Using UPET at the PET-OMAD-S+D3(BJ) level, I search for the pressure that brings the volume per atom of WMoS4 (P-6m2) to 16.0 Å³, with a tolerance of 0.1 Å³. Calculations were feasible at 0, 1.5, 3 and 6 GPa and at no other setting.

A first calculation at 0 GPa results in 16.4 Å³. At this point my result was too high. It is known that pressure lowers the volume per atom, so the next setting I chose was 1.5 GPa, and it yielded 16.1 Å³. This matches the target of 16.0 Å³ within the tolerance, so I stopped the search after two runs.